Selection of a crystal with a target maximum zone-centre phonon frequency without LO shift from crystals that contain calcium

Among 13 crystals that contain calcium, the one with a maximum zone-centre phonon frequency without LO shift of 225.8 cm⁻¹, within 20.0 cm⁻¹, is sought. The maximum zone-centre phonon frequency without LO shift is calculated with MACE-MPA-0 in MACE 0.3.16 for one candidate at a time. The following table lists the bulk modulus of every candidate, as known from earlier calculations.

```
candidate	structure	bulk modulus (GPa)
CaGa2CdPd	P4/nmm	51.73
Ca5S4O	I4/mmm	56.89
SrCaCu2O4	P4/mmm	112.90
CaTaO3	cubic perovskite	193.60
CaCd2SbP	P3m1	42.38
Ca2TaAlO6	P4/mmm	180.29
CaPt3O6	Cmmm	166.84
Ba3CaRu2S9	P-3m1	60.90
CaAg4Sb2	R-3m	49.49
CaCdAsBr	P-6m2	39.15
Ca3SbN	Pm-3m	59.35
SrCaTa2O6	P4/mmm	188.10
Ca2AlSbO6	Fm-3m	161.83
```

In earlier results for crystals that contain calcium, the maximum zone-centre phonon frequency without LO shift is mostly higher when the bulk modulus is higher. The selection of candidates is based on this.

For CaPt3O6, the first candidate, the calculated maximum zone-centre phonon frequency without LO shift is 578.4 cm⁻¹. This result is above the target, so a crystal with a lower bulk modulus is taken next: Ba3CaRu2S9, whose bulk modulus is 60.90 GPa. It gives 361.3 cm⁻¹. A lower bulk modulus is sought in the next candidate because the last result lies above the target. This leads to CaCdAsBr, with 39.15 GPa, which gives 213.8 cm⁻¹. This is within the tolerance around the target of 225.8 cm⁻¹, so this crystal is the one sought. The search is ended after three runs.